Task for SnPbO3 (I4/mcm): tune the biaxial strain in the (001) plane until the density hits 9.13 g/cm³, within 0.02 g/cm³. All runs use PBEsol in Quantum ESPRESSO 7.5. The setup allows runs at -1.5, -0.75, 0, +0.75 and +1.5 % and at no other settings.

Starting point 0 %. Result: 9.20 g/cm³. We know that stretching a crystal usually lowers its density. With the value too high, the next setting is +1.5 %, and it returns 9.04 g/cm³. We fit a straight line to the last two runs, which hits the target near +0.66 %. The run at +0.75 %, closest to that, gives 9.12 g/cm³. This meets the target of 9.13 g/cm³, so no further runs are needed.